The task is to find, among 9 crystals of three elements, a crystal with a minimum direct gap of 1.151 eV, to within 0.200 eV, calculating one candidate at a time with LAK in VASP.

For every candidate the mean atomic mass is already known, and here it is:

```
candidate	mean atomic mass (u)
Na2ClF (P4/mmm)	25
Si3GeO8 (C2/m)	24
B2SbP (R3m)	44
CaSnO3 (cubic perovskite)	41
CaMgTe4 (P2_1/c)	96
TiPbS3 (P4mm)	70
NaAgS (I4/mmm)	54
Zr3GeO8 (P-43m)	40
Si2PbC3 (P3m1)	50
```

Earlier results for crystals of three elements show that a higher mean atomic mass mostly goes with a smaller minimum direct gap, and we use that to pick the next candidate.

The first calculation is for CaSnO3, and the result is 3.884 eV.

We're above the target, so we pick TiPbS3, whose mean atomic mass of 70 u is higher. That gives 0.997 eV.

So this is the crystal we were looking for.